In this part I wanted to find out which of 9 crystals that contain gallium has a mean nearest-neighbour distance of 2.65 Å, within 0.03 Å. I calculated the mean nearest-neighbour distance for one candidate at a time with WC in GPAW. Before calculating anything, I listed the known mean atomic mass of every candidate.

\begin{tabular}{lrr}
\hline
candidate & structure & mean atomic mass (u) \\
\hline
GaPt2W & Heusler & 160.9 \\
GaP & wurtzite & 50.3 \\
GaN & zinc blende & 41.9 \\
YGa3Pt & I-4m2 & 98.6 \\
Ga4As3P & P-43m & 66.8 \\
GaCuO2 & P6\_3/mmc & 41.3 \\
AlGaTeS2 & Cc & 57.7 \\
GaInAsP & Pmm2 & 72.6 \\
ScAlGaInO6 & R3 & 35.2 \\
\hline
\end{tabular}

For crystals that contain gallium, earlier results suggest that the mean nearest-neighbour distance is mostly larger when the mean atomic mass is higher. I used this rule to pick candidates. I started with ScAlGaInO6, which gave 1.96 Å. This was too low, so I chose a crystal with a higher mean atomic mass next: YGa3Pt, whose mean atomic mass is 98.6 u. It gave 2.60 Å. Since the result was below the target, I moved to a higher mean atomic mass and tried GaPt2W (160.9 u), which gave 2.72 Å. In the end, the search gave no crystal in the range I needed. My results and the search rule placed the wanted mean atomic mass between 98.6 u and 160.9 u, and none of the candidates still open to me has a value there. The nearest result I obtained belongs to YGa3Pt, with 2.60 Å.